## Searching among crystals that contain zinc for a given band gap

One at a time, candidates from 11 crystals that contain zinc are calculated with PBE+D4 in VASP 6.6.1, until one shows a band gap of 2.995 eV within 0.100 eV.

The candidates and their formation energy, as found in earlier calculations, are as follows.

```
candidate,structure,formation energy (eV/atom)
ZnCdSe2,P-4m2,-0.60
Zn2BrCl3,P3m1,-1.16
Zn3SeS2,C222,-0.67
ZnCdSe2,R3m,-0.59
ZnHgS2,P3m1,-0.51
ZnCdSe2,P3m1,-0.59
MgZnH4O4,C2/m,-1.51
ZnSe,NiAs type,-0.42
ZnSiN2,P-6m2,0.30
Li2ZnAl,Pmma,-0.20
Ba2ZnN2,I4/mmm,-0.57
```

Earlier results for crystals that contain zinc show that those with a higher formation energy mostly have a smaller band gap. This guides the choice of the next candidate.

For the first candidate, ZnSe, the result is 0.000 eV. Too low, so MgZnH4O4 is tried next, with a lower formation energy of -1.51 eV/atom. Its result is 3.019 eV. With this result the target is met, and the search among the crystals is complete.